Mean nearest-neighbour distance of SnSeS (single layer) as a function of biaxial strain in its plane

This search uses MACE-MPA-0 in MACE to find out at which biaxial strain in its plane the mean nearest-neighbour distance of SnSeS (single layer) comes to 2.6623 Å, within 0.0030 Å. Runs can be done only at 0, +1.2, +2.4 and +4.8 %, and at no other settings.

First up is +2.4 %, giving 2.6782 Å. The current value is too high. It is known that stretching a crystal usually moves its atoms apart, so 0 % is the sensible next setting. It gives 2.6497 Å. By a linear estimate from the last two points, the target sits at about +1.1 %. The run at +1.2 %, the closest available, gives 2.6638 Å. Close enough to 2.6623 Å, so no further runs are needed.